Which of 12 crystals of space group P4/nmm has a minimum optical phonon frequency of 129.72 cm⁻¹, within 3.00 cm⁻¹? To find out, we calculate the minimum optical phonon frequency with PBEsol in Quantum ESPRESSO, one candidate at a time.

Before starting, it helps to look at the bulk modulus of the candidates, which earlier calculations have already provided.

```
candidate	bulk modulus (GPa)
BaClF	47.69
CsLiTe	17.37
RbLiSe	23.71
CaZnSbF	56.34
TiSiSe	125.82
SrZnPF	65.78
LiBeSb	42.97
CuW	234.02
ZrAg	122.16
KMgAs	29.14
YScN2	182.96
BaIF	33.63
```

Earlier results for crystals of space group P4/nmm show that those with a higher bulk modulus mostly have a higher minimum optical phonon frequency. We used this to guide our choice of candidates.

Our first choice is RbLiSe, with a calculated minimum optical phonon frequency of 68.24 cm⁻¹. That lies below the target, so we move to TiSiSe, which has a higher bulk modulus of 125.82 GPa. The calculation gives 140.85 cm⁻¹. A straight line through the last two results puts the target at a bulk modulus of about 110.17 GPa. Of the candidates left, ZrAg comes nearest, with 122.16 GPa, and it gives 129.29 cm⁻¹. That matches the target of 129.72 cm⁻¹, and so this crystal is the one sought. The search took three runs in total.